Among 10 crystals that contain yttrium, a crystal with a density of 9.4 g/cm³, within 0.2 g/cm³, is sought. Calculations with PET-OMat-S in UPET 0.3.1 are carried out for one candidate after another.

Known values of the mean atomic mass for the candidates are given in the following table.

```json
[
  {"candidate": "TbYZr2Cu4Ru4 (P3m1)", "mean atomic mass (u)": 91},
  {"candidate": "YSc4GaN6 (P4mm)", "mean atomic mass (u)": 35},
  {"candidate": "YSc4Al2N7 (Cm)", "mean atomic mass (u)": 30},
  {"candidate": "YBi2 (Cmcm)", "mean atomic mass (u)": 169},
  {"candidate": "YZn2 (cubic Laves)", "mean atomic mass (u)": 73},
  {"candidate": "YNbN2 (P6_3/mmc)", "mean atomic mass (u)": 52},
  {"candidate": "LiYSi (P-62m)", "mean atomic mass (u)": 41},
  {"candidate": "YGaAu (P6_3/mmc)", "mean atomic mass (u)": 119},
  {"candidate": "Y4Ga3BN8 (Pm)", "mean atomic mass (u)": 43},
  {"candidate": "Y3AgTeSeS3 (P-6)", "mean atomic mass (u)": 75}
]
```

For crystals that contain yttrium, earlier results indicate that the mean atomic mass and the density mostly rise together. Candidates were therefore chosen on this basis.

First, YZn2 is calculated, giving a density of 6.3 g/cm³.

The last value lies below the target. Moving to a higher mean atomic mass, YGaAu (119 u) is calculated, and 9.3 g/cm³ is obtained.

The target of 9.4 g/cm³ is matched within the tolerance by this crystal, and the search was closed after two runs.